The task was to identify, among 11 crystals that contain indium, a crystal with a Debye temperature of 430.0 K ± 20.0 K. I calculated candidates one by one using MACE-MPA-0 in MACE 0.3.16. From earlier calculations I already have the volume per atom for every candidate, as shown in the following table.

| candidate | structure | volume per atom (Å³) |
|---|---|---|
| GaInAu2O4 | C2/m | 14.048 |
| In3SbAs2 | Cm | 31.833 |
| In3BN4 | P-43m | 12.598 |
| Al4GaInN6 | Cm | 11.625 |
| In3SbAsP | Cm | 30.391 |
| Y2Al5In | I4/mmm | 20.348 |
| YSc3In2N6 | Cm | 12.477 |
| GaIn4Sb5 | Imm2 | 34.754 |
| In2SbAs | P-4m2 | 32.837 |
| In4As3P | Pc | 28.846 |
| InBSbAs | R3m | 23.890 |

Earlier results for crystals that contain indium show that those with a larger volume per atom mostly have a lower Debye temperature. I use this to guide the choice.

Starting candidate: GaInAu2O4, result 279.6 K. The result is below the target. Next came Al4GaInN6, with a smaller volume per atom of 11.625 Å³, which gave 685.8 K. The two latest results, joined by a straight line, point to a volume per atom of roughly 13.151 Å³. I chose In3BN4, whose volume per atom of 12.598 Å³ is closest, and got 441.6 K. This is the crystal the search was meant to find, and no further candidates need checking.